We search 11 crystals of three elements for a Fermi velocity of 7.2 ×10⁵ m/s, within 0.2 ×10⁵ m/s. Each candidate needs its own calculation. These use PBEsol in PySCF. The atomic positions and cells had already been relaxed with r2SCAN. The table below lists the candidates with their known mean atomic mass.

```
candidate  structure  mean atomic mass (u)
ZnSnSe2       P4/mmm                  85.5
CdSnSe2       P4/mmm                  97.3
MnAlNi2      Heusler                  49.8
InBSb2          P3m1                  92.3
MnAlFe2      Heusler                  48.4
CdHgS2        P4/mmm                  94.3
LaInN2        P4/mmm                  70.4
InAgSe2         R-3m                  95.2
Cu2AgSn      Heusler                  88.4
SiGeSn2          R3m                  84.5
MnAlRu2      Heusler                  71.0
```

We know something about crystals of three elements from earlier results. Their mean atomic mass and Fermi velocity mostly rise together. So a candidate with a higher mean atomic mass likely has a higher Fermi velocity.

We begin with MnAlFe2, which gives 1.4 ×10⁵ m/s. We are below the target. Next is SiGeSn2, with a higher mean atomic mass of 84.5 u. Its result is 5.0 ×10⁵ m/s. Too low. We move to a higher mean atomic mass and choose CdSnSe2 (97.3 u). The result is 7.3 ×10⁵ m/s. This is the crystal we were looking for. The search stops here.